Here's the question. We have 14 crystals of four elements. Which one has a minimum direct gap of 3.1 eV, within 0.1 eV? We calculate the minimum direct gap with r2SCAN in VASP 6.6.1, one candidate at a time. First, the volume per atom of each candidate. These come from earlier calculations.

```
candidate             volume per atom (Å³)
Al2CuAuSe4 (I-4)                    22.846
AlIn2AsN4 (I-4)                     14.143
Ba2MgMoO6 (Fm-3m)                   13.262
RbAuH2S2 (Pm)                       21.985
Sr2HfTiO6 (I4/m)                    12.772
Be4CdSe2S3 (R3m)                    17.554
Mg3Zn2CdSe6 (P3m1)                  25.442
Mg4CdSe3S2 (I-4m2)                  25.185
ZnCdHgSe3 (Imm2)                    26.958
Ag6AsPS6 (R3)                       21.408
GaBiTeS2 (Imm2)                     33.246
TaInSn2O6 (Fm-3m)                   13.721
Sr2MgSn2O7 (P-42_1m)                16.644
La2YAl3O9 (P-3m1)                   10.555
```

We look at earlier results for crystals of four elements. Those with a larger volume per atom mostly show a smaller minimum direct gap. So we choose with that in mind.

We start with Be4CdSe2S3. Its minimum direct gap comes out at 2.5 eV. Below target. Next is Ba2MgMoO6, whose volume per atom is smaller, at 13.262 Å³. We get 2.5 eV. That's below the target. We go for a smaller volume per atom: La2YAl3O9, with 10.555 Å³. Result: 4.0 eV. Linear estimate: a volume per atom of about 12.179 Å³. Closest remaining: Sr2HfTiO6, at 12.772 Å³. Value: 3.1 eV. That is within the tolerance of the target. So we have found it, after four runs.